## Target electron affinity among films with (11-20) faces

Sought is a crystal among 11 films with (11-20) faces whose electron affinity is 3.43 eV (within 0.03 eV). Candidates are calculated one after the other with MS2, using VASP. All structures had been relaxed beforehand, with r2SCAN. Values of band gap, known for each candidate from previous calculations, are summarised in the following table.

| candidate | crystal structure | film | band gap (eV) |
|---|---|---|---|
| Cd2SeS(11-20) | P3m1 | 8.4 Å | 2.024 |
| MgCdSeS(11-20) | P3m1 | 6.2 Å | 2.658 |
| MgZnTe2(11-20) | R3m | 8.8 Å | 2.440 |
| AlBPN(11-20) | P3m1 | 6.3 Å | 2.287 |
| CsAsF6(11-20) | R-3 | 11.1 Å | 6.216 |
| MgPbSeS(11-20) | P-6m2 | 9.9 Å | 1.234 |
| CdHgSeS(11-20) | R3m | 8.5 Å | 1.252 |
| CdPbTeSe(11-20) | R3m | 8.5 Å | 1.174 |
| AlInAs2(11-20) | P3m1 | 10.4 Å | 1.422 |
| Al3Ga2Sb5(11-20) | R3m | 8.7 Å | 0.886 |
| Al2InBP4(11-20) | P3m1 | 9.4 Å | 1.294 |

For films with (11-20) faces, earlier results indicate that the electron affinity is mostly smaller when the band gap is larger. This trend was applied when selecting candidates.

CsAsF6(11-20) is calculated first, and its electron affinity comes out as 3.26 eV. The value lies below the target, and a candidate with a smaller band gap is taken: MgCdSeS(11-20) (2.658 eV), which gives 3.44 eV. The target of 3.43 eV is met by MgCdSeS(11-20), with 3.44 eV. Two runs were needed.